Which of the crystals of space group P3m1 has the wanted effective electron mass?

Which crystal has an effective electron mass of 0.129 mₑ, within 0.020 mₑ? There are 8 crystals of space group P3m1 to choose from. We calculate the effective electron mass for one at a time, with WC in SIESTA 5.4.2.

We already know the minimum direct gap of every candidate from earlier calculations. The values are as follows.

| candidate | minimum direct gap (eV) |
|---|---|
| CdPbS2 | 1.79 |
| Sc2AlInN4 | 1.78 |
| BeCdNCl | 0.57 |
| ZnPbSeS | 0.94 |
| LaY2ScO6 | 3.71 |
| HfSiC2 | 1.30 |
| CuAsS2 | 0.83 |
| Mg3HgSeS3 | 1.35 |

What do earlier results tell us? For crystals of space group P3m1, the effective electron mass is mostly larger when the minimum direct gap is larger. We pick candidates with this in mind. Start with LaY2ScO6. Its effective electron mass is 1.213 mₑ. The result lies above the target. So we turn to CuAsS2, which has a smaller minimum direct gap of 0.83 eV. Its value is 0.141 mₑ. This crystal meets the target of 0.129 mₑ. We stop after two runs.